Calculations with PET-MAD-S 1.6+D3(BJ) in UPET tell us at which share of Sb replaced by As the volume per atom of InSb (zinc blende) equals 32.7 Å³ within 0.3 Å³. The available runs use 0, 25, 50, 75 and 100 %, and nothing lies in between.

The first run, at 50 %, gives 31.1 Å³.

We need a second point, because the value is too low and one run does not show the way. At 25 % we get 32.7 Å³.

That is close enough to the target of 32.7 Å³, and the search ends here.